The question was at which share of N replaced by C the lattice parameter a of ZrN (rock salt) comes to 4.637 Å, within 0.005 Å. We answered it with PBE calculations in CP2K. No setting other than 0, 25, 50, 75 and 100 % is accessible to the calculations.

At 25 %, the first calculation gave 4.620 Å. The value was too low, but one run cannot show the direction. We therefore ran a second calculation at 0 % and obtained 4.592 Å. Drawing a straight line through the last two results gives about 40 % for the target. The closest setting available, 50 %, gave 4.646 Å. The search ends without a suitable setting. The neighbouring settings 25 % and 50 % bracket the target of 4.637 Å. Both results lie outside the tolerance. The nearer result is 4.646 Å, obtained at 50 %. Linear interpolation places the target at about 41 %.